Below, the share of Pb replaced by Ge is varied for PbSe (rock salt) until its bulk modulus lies within 0.7 GPa of 48.6 GPa. The calculations were done in VASP with PBE. Keep in mind that runs exist for 0, 25, 50, 75 and 100 % only.

Starting at 75 %, we obtain 54.5 GPa. The result is above the target. A single run does not tell us the direction, so a second one follows at 25 %, giving 48.7 GPa. At 25 % we get 48.7 GPa, which is close enough to 48.6 GPa. The search is finished after two runs.